Among 10 crystals of space group P6_3/mmc, we look for a crystal whose density equals 3.050 g/cm³ within 0.400 g/cm³. Each candidate is calculated in turn with PBEsol in VASP. The table collects the mean atomic mass of the candidates, which we know before starting.

```json
[
  {"candidate": "AlAgS2", "mean atomic mass (u)": 49.74},
  {"candidate": "RuSi", "mean atomic mass (u)": 64.58},
  {"candidate": "TaPd3", "mean atomic mass (u)": 125.05},
  {"candidate": "HfNi2Sb", "mean atomic mass (u)": 104.41},
  {"candidate": "Nb2CrCo3", "mean atomic mass (u)": 69.10},
  {"candidate": "SrMg2", "mean atomic mass (u)": 45.41},
  {"candidate": "Ti2InC", "mean atomic mass (u)": 55.64},
  {"candidate": "LiAlS2", "mean atomic mass (u)": 24.51},
  {"candidate": "InCN2", "mean atomic mass (u)": 38.71},
  {"candidate": "Li3Ag", "mean atomic mass (u)": 32.17}
]
```

Among crystals of space group P6_3/mmc, a higher mean atomic mass mostly goes with a higher density in earlier results. We use this trend to choose the next candidate.

The search begins with InCN2, which yields 4.541 g/cm³. Since the result is too high, the next candidate has a lower mean atomic mass. For LiAlS2 (24.51 u), we obtain 2.116 g/cm³. A linear estimate from the last two points suggests a mean atomic mass near 29.98 u. The closest remaining candidate is Li3Ag, at 32.17 u, giving 3.270 g/cm³. This crystal is the one sought, and the search ends.